To find the biaxial strain in the (11-20) plane at which AlInP2 (P3m1) attains a density of 3.484 g/cm³, within 0.009 g/cm³, we performed a series of GFN1-xTB calculations with tblite. Since runs are possible only at -2, -1, 0, +1 and +2 %, the answer is restricted to these values.

The first calculation, at -2 %, gives 3.632 g/cm³. It is known that stretching a crystal usually lowers its density. As the current result was too high, this pointed to 0 % as the next setting, and the run there gave 3.552 g/cm³. From a linear estimate through the previous two runs, the target should lie at about +1.7 %. The closest setting that can be used is +2 %, and it gives 3.465 g/cm³. The target therefore lies between the results at 0 % and +2 %, so the next calculation was made at +1 %, between the two. It gives 3.510 g/cm³. The search ended without a suitable setting. The results for the neighbouring settings +1 % and +2 % bracket the target of 3.484 g/cm³, but neither lies within the tolerance. The closer of the two is +2 %, at 3.465 g/cm³, and linear interpolation between them places the target at about +1.6 %.

All calculations referred to in the preceding paragraphs are gathered in the table below, listed chronologically.

| strain (%) | density (g/cm³) |
|---|---|
| -2 | 3.632 |
| 0 | 3.552 |
| 2 | 3.465 |
| 1 | 3.510 |